The question addressed here was at which pressure the lattice parameter b of Si3Ge (P2_1/m) would equal 3.827 Å to within 0.003 Å. It was answered with Tersoff calculations in LAMMPS. The grid of settings comprised 0, 1.5, 3 and 4.5 GPa only.

Starting at 0 GPa, we obtained 3.883 Å.

The run so far had given a value that was too high. The next setting, 3 GPa, was taken on the side indicated because pressure usually shortens the lattice parameters. It yielded 3.845 Å.

The straight line through the previous two runs crossed the target at about 4.4 GPa. At 4.5 GPa, the setting nearest to this, the value was 3.827 Å.

This lay close enough to the target of 3.827 Å, and the search stopped after three runs.